**Finding a crystal with the required ionisation energy among films that contain magnesium**

The ionisation energy is to be 5.84 eV, within 0.08 eV, for one of 12 films that contain magnesium. Candidates are calculated singly with PBEsol, using Quantum ESPRESSO. We begin with the band gap of each candidate, known from earlier calculations.

```
candidate	crystal structure	film	band gap (eV)
SrMg4PbC2O2(11-20)	–	8 Å, Pb at the surface	0.5
MgZnHg3Te5(100)	Imm2	9.1 Å	1.0
MgSnO3(11-20)	R-3	7.9 Å	1.4
MgZn2CdS4(11-20)	P3m1	5.9 Å	2.6
MgCd4Se4S(100)	Imm2	8.5 Å	1.5
MgO(110)	rock salt	14.9 Å	2.2
MgHgTeSe(11-20)	R3m	11.1 Å	1.0
MgSe(110)	zinc blende	8.4 Å	2.8
MgTi2O5(001)	Cmcm	15.0 Å	2.3
Mg2As2O7(110)	C2/m	10.2 Å	3.4
Mg2ZnCdO4(110)	P4mm	8.8 Å	1.2
MgZnCdO3(100)	Imm2	6.7 Å	1.1
```

For films that contain magnesium, earlier results show the ionisation energy is mostly higher where the band gap is larger. That points the way. Candidate 1 is Mg2As2O7(110), with an ionisation energy of 7.65 eV. Too high. We therefore take MgCd4Se4S(100), whose band gap is smaller (1.5 eV), and obtain 5.79 eV. This is the crystal we were looking for, so the search ends here.